We searched for the biaxial strain in the (010) plane that gave Si2GeSnO8 (Pm) a band gap of 2.231 eV, within 0.020 eV. The calculations used PBEsol in VASP 6.6.1. We did not relax the structures here. That had been done earlier with PBE. The answer had to come from runs at -2, -1, 0, +1 and +2 %. Those were the only settings allowed.

We started at 0 %. The result was 1.960 eV. This was too low. With one run only, the direction was unknown. A run at +1 % gave 1.844 eV.

Fitting a straight line to the last two points gave about -2.3 %. At -2 %, the nearest available setting, the value was 2.239 eV. That fell within the tolerance. No further run was needed.